## Dependence of the minimum direct gap of CsCaF3 (cubic perovskite) on biaxial strain in the (001) plane

Calculations with PBE, performed in VASP, were used to establish at which biaxial strain in the (001) plane the minimum direct gap of CsCaF3 (cubic perovskite) came to 6.748 eV within a tolerance of 0.010 eV. Only the settings 0, +1, +2 and +3 % were accessible to the calculations.

The first run, at 0 %, gave 6.945 eV. Because the opening run sat at an extreme of the range and its result exceeded the target, the search continued from the one side left open. Setting +1 % was tried next and yielded 6.849 eV. The last two results, joined by a straight line, pointed to roughly +2.1 %. Since +2 % was the nearest available setting, the run was made there, giving 6.751 eV. The value was within the tolerance, so the search concluded after three runs.